Using PBEsol in GPAW 26.7.0, we search for the biaxial strain in its plane at which the band gap of Hf2TiSnS8 (single layer) lies within 0.01 eV of 0.54 eV. Runs are available only at 0, +0.8, +1.6 and +3.2 %, and no intermediate settings may be used.

We begin at 0 % and obtain 0.49 eV.
With the first setting taken from one end of the range, the value it gives is too low, and so the search can only continue in one direction. Moving on to +1.6 %, we obtain 0.60 eV.
If the last two results are joined by a straight line, the target falls at about +0.73 %. We calculate at +0.8 %, the available setting nearest to it, and get 0.55 eV.
This is within the tolerance of the target, so the search ends here.